# Strain along [010] under uniaxial stress and the mean nearest-neighbour distance of In4Cu4Se7S (Imm2)

Using PBEsol in GPAW, I searched for the strain along [010] under uniaxial stress at which In4Cu4Se7S (Imm2) has a mean nearest-neighbour distance of 2.410 Å, within 0.001 Å. Only the settings -3.6, -2.4, -1.2 and 0 % are open to calculation here.

I started at 0 %, which gives 2.413 Å. The current value is too high. From physics, stretching a crystal usually moves its atoms apart. The next setting is therefore -1.2 %, and there the value is 2.410 Å. This is within the tolerance, so I ended the search here.